The aim here is to find the biaxial strain in the (001) plane at which YBiSbBrO4 (I4/mmm) attains a density of 7.22 g/cm³, to within 0.01 g/cm³. The density is computed with PBEsol in VASP 6.6.1. No settings other than -0.75, 0, +0.75 and +1.5 % were considered in the runs.

Starting at 0 %, the result is 7.16 g/cm³. The current value is too low, and the physics offers a clear guide here: stretching a crystal usually lowers its density. Following this, the search turns to -0.75 %, where the value is 7.22 g/cm³. That result is close enough to the target, so no further runs are needed. In total the search took two runs.